To find the biaxial strain in the (111) plane at which the density of Si3N4 (I-43d) comes to 3.468 g/cm³, give or take 0.005 g/cm³, I did a series of PBE runs in VASP 6.6.1. Runs are possible at -1, -0.5, 0, +0.5 and +1 % and at no other settings.

I began with +1 % and got 3.358 g/cm³. The result so far is too low. Since stretching a crystal usually lowers its density, I moved to 0 %, which gives 3.412 g/cm³. From a linear estimate over the last two runs, the target should be near −1.04 %. The nearest setting I can use is −1 %: 3.466 g/cm³. The target of 3.468 g/cm³ is met within the tolerance, and the search stops.

The table below lists every run from this page in the order they were done.

| strain (%) | density (g/cm³) |
|---|---|
| 1 | 3.358 |
| 0 | 3.412 |
| −1 | 3.466 |